At which biaxial strain in the (010) plane does the mean nearest-neighbour distance of Cu2SiS3 (Cmc2_1) reach 2.1781 Å, within 0.0008 Å? We answer this with r2SCAN-L calculations in VASP. Keep in mind that runs exist for 0, +0.75, +1.5 and +2.25 % only.

Starting at +0.75 %, we obtain 2.1758 Å. So far the value is too low. Since stretching a crystal usually moves its atoms apart, the next run uses +2.25 %, which gives 2.1840 Å.

Fitting a straight line through the last two runs gives about +1.17 % for the target. The next run is therefore at +1.5 %, the nearest available setting, and gives 2.1800 Å. None of the available settings works. The results for the neighbouring settings +0.75 % and +1.5 % lie on either side of 2.1781 Å, each outside the tolerance. The best we can offer is +1.5 %, at 2.1800 Å. A straight line between the two results gives about +1.16 % for the target.

All runs so far are summarised below, listed in the order in which they were made.

```
strain (%)  mean nearest-neighbour distance (Å)
0.75                                     2.1758
2.25                                     2.1840
1.5                                      2.1800
```